## V (bcc): adjusting share of V replaced by W to reach a chosen density

We look for the share of V replaced by W that gives V (bcc) a density of 17.7 g/cm³, to within 0.5 g/cm³, using PBE in SIESTA. The only settings we can calculate are 0, 25, 50, 75 and 100 %.

We start at 50 % and get 13.2 g/cm³.

The result lies below the target. To find out which way to go, we run at 25 % and get 9.8 g/cm³.

The linear estimate from the last two runs points to 83 %. We run at 75 %, the closest setting we have, and get 16.1 g/cm³.

The value moves toward the target but does not reach it, so we go further to 100 %: 18.8 g/cm³.

Between the neighbouring settings 75 % and 100 %, the result passes 17.7 g/cm³, but neither run lands within the tolerance. The closest setting is 100 % with 18.8 g/cm³. A linear estimate places the target at roughly 90 %.

All runs so far appear here in order:

| share replaced (%) | density (g/cm³) |
|---|---|
| 50 | 13.2 |
| 25 | 9.8 |
| 75 | 16.1 |
| 100 | 18.8 |